Selecting from crystals of space group Cmmm that contain copper a crystal of given density

There are 10 crystals of space group Cmmm that contain copper to choose from, and the aim is a density of 8.94 g/cm³, within 0.20 g/cm³. Each candidate's density is computed separately at the PBEsol level in Quantum ESPRESSO.

Each candidate's mean atomic mass is known from the outset and appears in the table that follows.

```
candidate,mean atomic mass (u)
Al6Ni2CuPt3,77.34
NiCu5,62.74
CuAg2Rh,95.55
Cu3Ir,95.71
Al6NiCu2Ru3,54.24
Al2Cu,39.17
CoCu,61.24
La4NiCuO8,57.56
Cu3Rh,73.39
Fe2CoCu,58.54
```

The choice is guided by earlier results for crystals of space group Cmmm that contain copper, in which the density is mostly higher where the mean atomic mass is higher.

The first candidate is La4NiCuO8, whose density comes out at 6.84 g/cm³.

The value lies below the target, and Cu3Rh, whose mean atomic mass of 73.39 u is higher, is tried next. The result is 10.17 g/cm³.

Joining the last two results by a straight line suggests a mean atomic mass near 67.54 u. Among those left, NiCu5 (62.74 u) is the nearest and gives 9.40 g/cm³.

The value lies above the target, and Fe2CoCu, whose mean atomic mass of 58.54 u is lower, is tried next. The result is 8.83 g/cm³.

After four runs, Fe2CoCu is found to meet the target of 8.94 g/cm³, with 8.83 g/cm³.